The target is a maximum zone-centre phonon frequency without LO shift of 196.2 cm⁻¹, within 20.0 cm⁻¹, among 13 crystals of space group Pmn2_1. We evaluate the candidates singly with SevenNet-0 in SevenNet 0.13.0. Each candidate already has a calculated mean nearest-neighbour distance, shown in the table.

| candidate | mean nearest-neighbour distance (Å) |
|---|---|
| Ni2SiGe | 2.341 |
| ZrNiSi2 | 2.489 |
| InNi2Sb | 2.588 |
| HfNF | 2.118 |
| CoIrSi2 | 2.358 |
| Ti2Pt2SiGe | 2.531 |
| Mo2AsP | 2.494 |
| KLaC2O6 | 1.566 |
| ScMnNi2P2 | 2.360 |
| NbNF | 2.071 |
| AlCuTe2 | 2.583 |
| PtRuRe2Si2 | 2.458 |
| Si3Ge | 2.384 |

Among crystals of space group Pmn2_1, a larger mean nearest-neighbour distance mostly goes with a lower maximum zone-centre phonon frequency without LO shift, according to earlier results. The search uses this to pick the next candidate.

For ScMnNi2P2, the first candidate, we obtain a maximum zone-centre phonon frequency without LO shift of 357.4 cm⁻¹. Since the value lies above the target, we choose a larger mean nearest-neighbour distance and calculate ZrNiSi2 (2.489 Å), which gives 373.4 cm⁻¹. ZrNiSi2 breaks the rule of thumb, since its result moves away from the target. Other factors besides the mean nearest-neighbour distance matter, so the search continues. Since the value lies above the target, we choose a larger mean nearest-neighbour distance and calculate InNi2Sb (2.588 Å), which gives 207.0 cm⁻¹. InNi2Sb yields 207.0 cm⁻¹ and so meets the target. The search takes three runs.